Which of 8 films that contain niobium has a density of states near the Fermi level of 0.68 states/eV per atom, give or take 0.03 states/eV per atom? To answer this, we calculate the density of states near the Fermi level of one candidate after another, using PBEsol in the unnamed plane-wave code.

The table below lists the mean nearest-neighbour distance of every candidate, taken from earlier calculations.

| candidate | crystal structure | film | mean nearest-neighbour distance (Å) |
|---|---|---|---|
| ZrHfNbN3(11-20) | P3m1 | 4.8 Å | 2.1503 |
| Nb5V2(100) | C2/m | 9.3 Å | 2.5447 |
| Ti3NbCN3(010) | Cm | 6.0 Å | 2.0109 |
| Ta3Nb2W5(100) | – | 8 Å, Nb at the surface | 2.6703 |
| Zr3NbC2N2(11-20) | R-3m | 4.8 Å | 2.1916 |
| Nb4C3(11-20) | R-3m | 4.7 Å | 2.0651 |
| TaNbN2(11-20) | P-6m2 | 8.9 Å | 2.1016 |
| Nb2N3(10-10) | P-3m1 | 7.8 Å | 1.7943 |

Since earlier results for films that contain niobium show that those with a larger mean nearest-neighbour distance mostly have a higher density of states near the Fermi level, we let the mean nearest-neighbour distance guide our choice.

As a first candidate we take Nb5V2(100), which gives 1.20 states/eV per atom. Because the value is above the target, we look for a smaller mean nearest-neighbour distance and take TaNbN2(11-20) (2.1016 Å). Its result is 0.37 states/eV per atom. A straight line through the last two results puts the target at a mean nearest-neighbour distance of about 2.2671 Å. Nearest remaining: Zr3NbC2N2(11-20) (2.1916 Å), which gives 0.51 states/eV per atom. We were looking for a crystal that meets the target of 0.68 states/eV per atom, and three runs have not produced one. Following the rule that guided the search and taking the results so far into account, such a crystal would need a mean nearest-neighbour distance somewhere between 2.1916 Å and 2.5447 Å. None of the candidates still untried lies in that range, so the search closes here, with the 0.51 states/eV per atom of Zr3NbC2N2(11-20) as the closest result.